The question is at which biaxial strain in the (0001) plane the mean nearest-neighbour distance of Cd2SeS (R3m) reaches 2.618 Å, within 0.001 Å. It is answered by calculations with SevenNet-l3i5 in SevenNet 0.13.0. At settings other than 0, +0.5, +1 and +1.5 %, no runs could be done.

The first run, at 0 %, gives 2.611 Å. The current result is too low, and stretching a crystal usually moves its atoms apart. This fixes the side on which the next setting is chosen. At +1 % the calculation gives 2.618 Å. The result therefore agrees with the target of 2.618 Å within the tolerance, and no further run is needed.